Finding the number of layers that gives MgCl2 (R-3m) the wanted minimum direct gap

Our question is this: which number of layers brings the minimum direct gap of MgCl2 (R-3m) to 5.829 eV, to within 0.020 eV? To find out, we run calculations with PBE+D3(BJ) in VASP 6.6.1. Only the settings 1, 2, 3 and 4 layers can be used for the runs, so we have to pick from this list.

The calculation at 2 layers comes first and gives 5.962 eV. This value is above the target. With only one run, we cannot yet tell which direction helps, so we try 4 layers next and get 5.742 eV. Since the results at 2 layers and 4 layers are on either side of the target, we pick 3 layers, between the two. This gives 5.830 eV. This result is within the tolerance, and we are done after three runs.